One candidate at a time, the effective electron mass of 16 crystals of space group P-4m2 is calculated with PBE in VASP until one comes to 0.09 mₑ within 0.02 mₑ. The table sets out the minimum direct gap of every candidate, as known from earlier calculations.

```
candidate      minimum direct gap (eV)
Zr2HfTiS8                         0.36
ZrHfO4                            4.34
Sc2AlInN4                         1.70
Si3Ge                             0.68
Zr2HfSnO8                         2.40
ZrHfS4                            0.91
K2Cd2I3Cl3                        1.15
SiSnC2                            2.02
Li4Hf2SiGeO10                     4.58
RbMgScN2                          2.14
Al4AsP3                           1.52
Ga2PN                             0.43
KLiHfN2                           2.56
CaZn5O6                           1.02
ZrHf3S8                           0.75
B2PN                              0.48
```

For crystals of space group P-4m2, earlier data link a larger minimum direct gap to a larger effective electron mass in most cases, and this steers the selection. Candidate one is Si3Ge: 0.30 mₑ. Above target. Next is Ga2PN, whose minimum direct gap is smaller, at 0.43 eV. It returns 0.08 mₑ. The result is close enough to the target, and the search among crystals stops here.